Which of the crystals of space group P4/nmm had the wanted transverse speed of sound

Which of 17 crystals of space group P4/nmm had a transverse speed of sound of 3.182 km/s, within 0.100 km/s? The transverse speed of sound was calculated for one candidate at a time with PET-OMat-S in UPET.

The known mean atomic mass of the candidates is shown in the following table.

```
candidate	mean atomic mass (u)
EuPd2Ge2	102.01
MoO3	35.99
TiCuMo	69.12
KMgSb	61.72
TaSN	75.67
MoSiGe	65.55
ZrCuPb2	142.29
NbSiP	50.66
CaFeSbF	59.17
KMgP	31.46
TaRuN	98.68
NiPd	82.56
LiScC2	18.98
KMgBi	90.79
KMgAs	46.11
TaVN	81.97
ScInN2	46.95
```

Among crystals of space group P4/nmm, a higher mean atomic mass had mostly gone together with a lower transverse speed of sound in earlier results. The search made use of this.

First came KMgBi, and its transverse speed of sound turned out to be 1.655 km/s. Since the value was below the target, ScInN2 was tried next, with a lower mean atomic mass of 46.95 u. The result was 4.133 km/s. According to a linear estimate, the target corresponded to a mean atomic mass of about 63.77 u. The best match left was MoSiGe, at 65.55 u, giving 4.199 km/s. The result for MoSiGe moved away from the target, against the rule of thumb, so the mean atomic mass was not all that counted. The search went on. With the result too high, the next pick was NiPd, whose mean atomic mass was higher at 82.56 u. It gave 2.482 km/s. A straight line through the last two results put the target at a mean atomic mass of about 75.63 u. Of the remaining candidates, TaSN came nearest, with 75.67 u, and it gave 2.944 km/s. The result fell short, so a crystal with a lower mean atomic mass came next. TiCuMo, at 69.12 u, gave 3.114 km/s. This settled it: TiCuMo reached 3.114 km/s, meeting the target of 3.182 km/s after six runs.